**Searching among crystals that contain platinum for a target elastic constant C44**

The aim is to find which of 11 crystals that contain platinum has an elastic constant C44 of 117.56 GPa within 4.00 GPa. Calculations with PET-OMat-S in UPET treat the candidates one after the other.

We list the volume per atom of all candidates, taken from earlier calculations, in the table below.

| candidate | volume per atom (Å³) |
|---|---|
| CoPt3Si8 (R-3m) | 15.44 |
| Zr4Hf2Ni3Pt3Ge6 (P-4m2) | 18.38 |
| Ag4PtIr3 (P-6m2) | 16.04 |
| NbInPt (half-Heusler) | 20.69 |
| CoPt (P4/mmm) | 13.44 |
| Hg2Pt (antifluorite) | 23.16 |
| TaCoPtRu (P4mm) | 14.66 |
| Co2Pd5Pt (P4/mmm) | 14.42 |
| FeNi3PtRu3 (P-4m2) | 12.67 |
| LaGdPt4 (F-43m) | 19.76 |
| Al3NiPtIr (P4mm) | 13.51 |

The choice of candidates follows a trend seen in earlier results for crystals that contain platinum. In these, a larger volume per atom usually comes with a lower elastic constant C44.

The search begins with Al3NiPtIr, which yields 99.04 GPa. A smaller volume per atom should raise the result, so we calculate FeNi3PtRu3, with 12.67 Å³, and find 144.65 GPa. A linear estimate from the last two results places the target near a volume per atom of 13.17 Å³. The nearest remaining candidate, CoPt with 13.44 Å³, yields 117.88 GPa. This crystal fulfils the criterion, which concludes the search.